Determination of the biaxial strain in the (110) plane required for a target mean nearest-neighbour distance in MgTlH3 (cubic perovskite)

The aim was to identify the biaxial strain in the (110) plane at which MgTlH3 (cubic perovskite) has a mean nearest-neighbour distance of 2.2028 Å, within 0.0008 Å. To this end, PBE calculations were carried out with Quantum ESPRESSO 7.5. The search is limited to the values 0, +1, +2 and +3 %, at which calculations can be performed.

At 0 %, a value of 2.1865 Å was obtained.

The value obtained so far was too low. Since stretching a crystal usually moves its atoms apart, the search moved to +2 %, which gave 2.1970 Å.

The target is reached at about +3.1 % according to a straight line through the last two results. At +3 %, the closest available setting, 2.2029 Å was found.

This is within the tolerance, and the search was therefore ended.